Goal: find the strain along [1-100] under uniaxial stress at which CaPbSb4O12 (P-31m) has a volume per atom of 13.938 Å³, within 0.007 Å³. We use PBEsol calculations in GPAW 26.7.0. Values are available at -2, -1, 0, +1 and +2 %. Other settings have no entries.

The search begins at 0 %, with a result of 13.954 Å³. The current value is too high. The next setting is −1 %, because stretching a crystal usually gives it more volume. The result is 13.917 Å³. No available setting works. −1 % gives a result on one side of 13.938 Å³ and 0 % on the other. They are neighbours. Both miss the tolerance. The nearest result is 13.954 Å³, from 0 %. Interpolating between the two gives about −0.4 %.